Progress on matching a set volume per atom among crystals of space group Immm that contain sulfur

The question for this part of the work was which of 11 crystals of space group Immm that contain sulfur reaches a volume per atom of 20.295 Å³, within 0.300 Å³. We answered it with MACE-MPA-0 calculations in MACE 0.3.16, one candidate after another.

The following table lists the candidates together with their mean atomic mass, known in advance.

```
candidate,mean atomic mass (u)
MgPb2Se2S,104.78
ZrTiGe2S8,45.07
SiSn3S8,53.39
Pb3SeS2,127.45
Zr2HfS6,61.48
GePb2Se2S,112.84
CdPb2Se2S,119.47
VGe3S8,43.78
Sn3SeS2,83.20
Ge3SeS2,60.16
Ca2MgS3,33.44
```

Within crystals of space group Immm that contain sulfur, earlier results show the mean atomic mass and the volume per atom rising together for the most part, with a higher mean atomic mass mostly meaning a larger volume per atom, and this informed the order of the search. A first calculation, for VGe3S8, yielded a volume per atom of 19.655 Å³. With the value below the target, we moved to SiSn3S8, whose mean atomic mass of 53.39 u is higher, and found 22.602 Å³. Drawing a straight line through the two most recent results points to a mean atomic mass of roughly 45.87 u. Among the candidates left, ZrTiGe2S8 lies closest, at 45.07 u, and its calculation returned 20.583 Å³. With this result the sought crystal had been found, and no further candidates were examined.